We want the biaxial strain in the (001) plane that brings the magnetocrystalline anisotropy energy of MnIr (P4/mmm) to 0.314 meV/atom, to within 0.002 meV/atom. Calculations with LDA in the unnamed code are used to find it. Runs are limited to 0, +0.5, +1 and +1.5 %, and no other setting can be chosen.

Our first setting is 0 %. The result is 0.291 meV/atom. Since the first run already sat at one end of the range and fell short, the search can only continue in one direction. The next run uses +1 % and returns 0.315 meV/atom. With that, the target is reached within the tolerance and the workflow stops.